## Control of electron affinity in HfSiO4 (Pmn2_1) by thickness of a film with (100) faces

At what thickness of a film with (100) faces does the electron affinity of HfSiO4 (Pmn2_1) reach 2.40 eV, within 0.05 eV? Calculations with revPBE in SIESTA are used to answer this. The geometries were taken from an earlier relaxation with PBEsol. The available settings are limited to 4.5, 6, 7.5 and 8.9 Å.

The search begins at 8.9 Å, with a result of 2.13 eV. The value from the first run, at the end of the range, is too low. The search therefore continues on the one remaining side with 7.5 Å, which yields 2.40 eV. The target value 2.40 eV is reached within the tolerance, which ends the search.